## Finding the biaxial strain in the (001) plane that gives CoNiSiSn (P4mm) a chosen volume per atom

The task is to find the biaxial strain in the (001) plane at which the volume per atom of CoNiSiSn (P4mm) reaches 13.675 Å³, within 0.005 Å³. We answer this with r2SCAN calculations in VASP 6.6.1. Only the settings -1.5, -1, -0.5 and 0 % can be used for runs.

The search begins with a run at -1 %, which gives 13.581 Å³. The current value is too low. Since stretching a crystal usually gives it more volume, the next setting has to lie on the side that corrects this, which is 0 %. It gives 13.673 Å³. This meets the target within the tolerance, and the search is complete after two runs.